Among 11 films with (001) faces, a crystal with a net spin moment per atom of 2.114 μB, within 0.080 μB, was sought. Candidates were calculated one after another with AM05 in SIESTA. The geometries used here came from an earlier relaxation with PBEsol. Before the search, the density of states near the Fermi level of each candidate was known from earlier calculations. The values were these.

| candidate | crystal structure | film | DOS within 0.2 eV of the Fermi level (states/eV per atom) |
|---|---|---|---|
| VPt4Si2Ge(001) | – | 7 Å, V at the surface | 0.65 |
| FeCo(001) | – | 8 Å, Fe at the surface | 1.41 |
| FeCo3(001) | C2/c | 6.1 Å | 1.02 |
| MnAs(001) | Pnma | 8.9 Å | 0.77 |
| MnCo(001) | – | 8 Å, Mn at the surface | 1.97 |
| AlIn2Fe4(001) | – | 10 Å, In at the surface | 0.75 |
| TiWMoSi6(001) | – | 10 Å, Ti at the surface | 0.57 |
| Fe(001) | bcc | 9.8 Å | 1.18 |
| CoRu(001) | – | 8 Å, Ru at the surface | 1.73 |
| CoPt(001) | Pmma | 9.1 Å | 1.31 |
| TiAu2(001) | I4/mmm | 12.7 Å | 1.09 |

In earlier results for films with (001) faces, those with a higher density of states near the Fermi level had mostly shown a larger net spin moment per atom. The candidates were selected on this basis. The first candidate was CoPt(001), with a net spin moment per atom of 1.201 μB. This was too low, so a crystal with a higher density of states near the Fermi level came next: CoRu(001), with 1.73 states/eV per atom. It gave 0.913 μB. With CoRu(001), the result went the wrong way despite the rule of thumb, which showed that the density of states near the Fermi level alone did not settle the matter. The search was continued. Since the value was below the target, the search moved to a higher density of states near the Fermi level with MnCo(001), at 1.97 states/eV per atom, which gave 2.076 μB. This was the crystal that had been looked for, and the search ended.